At what pressure does the minimum optical phonon frequency of TiWC (P3m1) reach 183.43 cm⁻¹, within 0.60 cm⁻¹? We answer this with calculations using r2SCAN in VASP. Only the following settings are available for runs: 0, 2.5, 5 and 10 GPa.

The run at 0 GPa comes first and gives 179.09 cm⁻¹. An initial calculation at the limit of the range gave a value below the target. Only settings in one direction are therefore left, and 2.5 GPa follows with 182.22 cm⁻¹.

The change was in the right direction but too small. Going further, to 5 GPa, we find 185.21 cm⁻¹. We are left with two neighbouring settings, 2.5 GPa and 5 GPa, whose results bracket the target of 183.43 cm⁻¹ without either falling within the tolerance. The closer result belongs to 2.5 GPa: 182.22 cm⁻¹. A straight line through both results meets the target at about 3.5 GPa.